**Search among crystals that contain selenium for a given density**

Problem: which of 14 crystals that contain selenium has a density of 5.6 g/cm³, within 0.2 g/cm³? The density is calculated with LDA in CP2K, one candidate at a time. The table below gives the known mean atomic mass of each candidate.

\begin{tabular}{lrr}
\hline
candidate & structure & mean atomic mass (u) \\
\hline
ZnGaCuSe3 & Cm & 73 \\
CaZnSeS & R3m & 54 \\
GeSeS & C2/m & 61 \\
Pb2SeS & R-3m & 131 \\
ZnHg3Te2Se2 & Pm & 135 \\
Mg3TeSe2 & Cmc2\_1 & 60 \\
ScAsTe2Se & R3m & 91 \\
Hg2SeS & P3m1 & 128 \\
Hg2Pb2Te3Se & Pm & 160 \\
Zn2CdHgSe2S2 & P3m1 & 83 \\
GeSn2Te3Se & Cm & 110 \\
SnPb3Se4 & P4/mmm & 132 \\
Cu3SeS2 & P-6m2 & 56 \\
MgPbTeSe & R3m & 110 \\
\hline
\end{tabular}

In earlier results for crystals that contain selenium, the mean atomic mass and the density mostly rise together: a higher mean atomic mass, a higher density. This trend guides the search among the candidates.

The search begins with MgPbTeSe, which gives 6.9 g/cm³. Since the value exceeds the target, we move to a lower mean atomic mass and take ScAsTe2Se, whose mean atomic mass is 91 u. The result is 6.0 g/cm³. A straight line through the last two results puts the target at a mean atomic mass of about 83 u. Of the remaining candidates, Zn2CdHgSe2S2 comes nearest (83 u). It gives 6.0 g/cm³. The value is above the target. The next candidate, ZnGaCuSe3, has a lower mean atomic mass of 73 u and yields 5.6 g/cm³. The tolerance is met, and the search ends with this crystal.